At which thickness of a hydrogen-capped film with (10-10) faces does the electron affinity of SiGe3 (P6_3mc) reach 3.665 eV, within 0.020 eV? I answer this question with r2SCAN calculations in VASP 6.6.1. For the structures themselves I relied on a prior relaxation with PBE. The settings at which I am able to carry out runs are 3.5, 7, 10.4 and 13.9 Å.

My first run is at 7 Å. The result is 3.482 eV. That is too low, and a single run does not tell me which way to go, so I make a second run at 10.4 Å. It gives 3.576 eV. Going in the same direction, I try 13.9 Å next, since the last step did not go far enough. It gives 3.656 eV. That meets the tolerance, and the search is complete.